Among 13 films that contain antimony, the task is to find a crystal whose work function is 3.57 eV to within 0.06 eV. The work function is calculated with PBE, in VASP, candidate by candidate. Earlier calculations give the following mean nearest-neighbour distance for each candidate.

```json
[
  {"candidate": "SrCu2Sb2(100)", "crystal structure": "P4/nmm", "film": "4.6 Å", "mean nearest-neighbour distance (Å)": 2.701},
  {"candidate": "SrZrGaSb(010)", "crystal structure": "Amm2", "film": "8.4 Å", "mean nearest-neighbour distance (Å)": 2.883},
  {"candidate": "MnSb(10-10)", "crystal structure": "NiAs type", "film": "14.2 Å", "mean nearest-neighbour distance (Å)": 2.722},
  {"candidate": "Na2ZnHgSb2(100)", "crystal structure": "–", "film": "9 Å, Hg at the surface", "mean nearest-neighbour distance (Å)": 2.941},
  {"candidate": "Na3Sb(110)", "crystal structure": "Fm-3m", "film": "8.0 Å", "mean nearest-neighbour distance (Å)": 3.127},
  {"candidate": "Fe3Sb4As2(010)", "crystal structure": "–", "film": "10 Å, As at the surface", "mean nearest-neighbour distance (Å)": 2.464},
  {"candidate": "LiZnSb(10-10)", "crystal structure": "P6_3mc", "film": "3.9 Å", "mean nearest-neighbour distance (Å)": 2.598},
  {"candidate": "NiAuSb2(11-20)", "crystal structure": "P-3m1", "film": "4.2 Å", "mean nearest-neighbour distance (Å)": 2.543},
  {"candidate": "CoSbS(100)", "crystal structure": "Pmn2_1", "film": "5.5 Å", "mean nearest-neighbour distance (Å)": 2.230},
  {"candidate": "Ba2AlSb(010)", "crystal structure": "–", "film": "10 Å, Sb at the surface", "mean nearest-neighbour distance (Å)": 3.162},
  {"candidate": "FeSb2(010)", "crystal structure": "–", "film": "13 Å, Sb at the surface", "mean nearest-neighbour distance (Å)": 2.564},
  {"candidate": "RuSb2(100)", "crystal structure": "Pnnm", "film": "6.0 Å", "mean nearest-neighbour distance (Å)": 2.562},
  {"candidate": "MnSb4(110)", "crystal structure": "C2/m", "film": "7.9 Å", "mean nearest-neighbour distance (Å)": 2.698}
]
```

Among films that contain antimony, a larger mean nearest-neighbour distance has mostly gone with a smaller work function in earlier results. The choice follows this. The search starts with RuSb2(100), which gives 4.46 eV. Above target. Next is Na2ZnHgSb2(100), whose mean nearest-neighbour distance is larger, at 2.941 Å. It returns 3.39 eV. A straight line through the last two results puts the target at a mean nearest-neighbour distance of about 2.877 Å. Of those left, SrZrGaSb(010) comes nearest (2.883 Å) and gives 3.55 eV. The search ends with this crystal, which meets the target after three runs.